A crystal with a chosen ionisation energy among films that contain gallium

Among 13 films that contain gallium, the task is to find one with an ionisation energy of 5.4 eV, within 0.1 eV. Candidates were run with SCAN in VASP, one by one. Be aware that the structures were not relaxed with the same method. The relaxation was done earlier with PBEsol.

The table lists the band gap of the candidates, as obtained in earlier calculations.

```
candidate	crystal structure	film	band gap (eV)
AlGa2In2As5(010)	Cm	8.2 Å	1.349
GaCuTe2(110)	–	8 Å, Te at the surface	0.940
Al2GaInP4(11-20)	P3m1	5.9 Å	1.390
La3Ga3Se2O7(100)	–	8 Å, Se at the surface	1.481
GaIn4AsP4(010)	Cm	6.2 Å	0.757
Ga2CuAgO4(11-20)	P-6m2	7.5 Å	0.591
Ga5In3Sb2N10(11-20)	–	8 Å, Sb at the surface	1.577
GaAlN2(11-20)	P3m1	9.4 Å	2.704
GaInO3(100)	C2/m	19.0 Å	2.323
AlGaInSb3(11-20)	P3m1	8.9 Å	0.813
Al5GaSeC3S2(10-10)	–	10 Å, Ga at the surface	1.715
Al2Ga2InP5(100)	Imm2	7.8 Å	1.357
GaSb(110)	zinc blende	10.8 Å	0.493
```

Earlier results for films that contain gallium show that those with a larger band gap mostly have a higher ionisation energy. This guides the choice of the next candidate.

The first candidate is La3Ga3Se2O7(100), whose ionisation energy comes out at 6.2 eV. The result lies above the target. We therefore moved to a smaller band gap and tried GaIn4AsP4(010) (0.757 eV), which gives 5.4 eV. This crystal is the one we were looking for, so the search stops here.